My question here is simple: what biaxial strain in the (0001) plane brings the volume per atom of InN (wurtzite) to 15.920 Å³, give or take 0.030 Å³? To find out, I ran PBEsol calculations in GPAW 26.7.0. Only the following settings could be computed: 0, +1, +2 and +3 %.

The first calculation, at +2 %, comes out at 15.770 Å³. So far the value was too low. It is well established that stretching a crystal usually gives it more volume, so the next setting to try was +3 %, and it gave 15.940 Å³.

Since this is within the tolerance, there was no need for another run. An interpolation between the runs suggests that exactly 15.920 Å³ is reached near +2.88 %.